This search concerns CoTe2 (single layer): which biaxial strain in its plane brings its density of states near the Fermi level to 0.612 states/eV per atom, within 0.020 states/eV per atom? Each run is a calculation with MS2 in GPAW. The structures used were those relaxed previously with PBE, a separate method. Runs may be made at -1, 0, +1 and +2 %. No other settings are possible.

At 0 %, the first calculation yields 0.499 states/eV per atom.

Too low. With one run only, the direction is unclear, and a second run at -1 % is made. It yields 0.409 states/eV per atom.

By a linear estimate from the last two runs, the target lies near +1.3 %. The closest available setting, +1 %, gives 0.626 states/eV per atom.

Since this is within the tolerance, the search is closed, having taken three runs in total.